Search for the biaxial strain in the (0001) plane that brings the minimum direct gap of ScGa2InO6 (R3) to 3.058 eV, within 0.010 eV. The values are calculated with PBEsol in the unnamed plane-wave code. The calculations can be done at -3, -2, -1 and 0 % and at no other setting.

A first calculation at 0 % yields 2.912 eV.

A value that is too low at an end setting leaves one direction open. The search takes that direction. -2 % gives 3.058 eV.

This lies within the tolerance. The search ends.